We want to find the biaxial strain in the (0001) plane at which CdPbTe2 (R-3m) has a density of 8.18 g/cm³, within 0.01 g/cm³. To find it, we use calculations with LDA, carried out in SIESTA 5.4.2. Calculations are available only at the following settings: -1.5, -0.75, 0, +0.75 and +1.5 %.

The first run, at +0.75 %, gives 8.03 g/cm³. The value so far is too low. Since stretching a crystal usually lowers its density, the next setting should lie on the side this indicates, so we try 0 %. It gives 8.08 g/cm³. From a straight line through the two most recent results, the target lies at about −1.50 %. So the next run is at −1.5 %, the nearest available setting. It gives 8.18 g/cm³. The search therefore ends after three runs, since the result is within the tolerance.